**Tuning the density of Fe3NiN (Pm-3m) through the pressure**

We look for the pressure that brings the density of Fe3NiN (Pm-3m) to 8.106 g/cm³ (tolerance 0.010 g/cm³), calculating with PBEsol in VASP. Only a fixed set of settings can be run here: 0, 1.5, 3, 4.5 and 6 GPa.

A first run at 0 GPa comes out at 7.775 g/cm³. The value so far is too low. Since pressure raises the density, the next setting to try is 3 GPa. It gives 8.004 g/cm³. A straight line through the last two runs reaches the target at about 4.3 GPa. The nearest available setting is 4.5 GPa, which gives 8.077 g/cm³. The last step helped but fell short, so we go on to 6 GPa, which gives 8.130 g/cm³. Between 4.5 GPa and 6 GPa there are no other settings, and the target of 8.106 g/cm³ lies between their results. Neither result is within the tolerance, so no setting fits. The best we have is 6 GPa, giving 8.130 g/cm³. A linear estimate places the target near 5.3 GPa.

The table below lists every run so far, earliest first.

| pressure (GPa) | density (g/cm³) |
|---|---|
| 0 | 7.775 |
| 3 | 8.004 |
| 4.5 | 8.077 |
| 6 | 8.130 |